Calculations with PBE in VASP were used to establish the thickness of a film with (010) faces at which MgGeN2 (Pna2_1) attained a band gap of 1.94 eV, with a tolerance of 0.01 eV. The grid of settings comprised 6.7, 10, 13.3 and 16.6 Å only.

A first calculation was made at 13.3 Å and gave 2.11 eV. A second run was needed to determine the direction, because the value was too high. At 10 Å it gave 2.06 eV. The target had not yet been reached, although the last step went the right way, so the next run was made at 6.7 Å, with the result 1.94 eV. This lay close enough to the target of 1.94 eV, and the search stopped after three runs.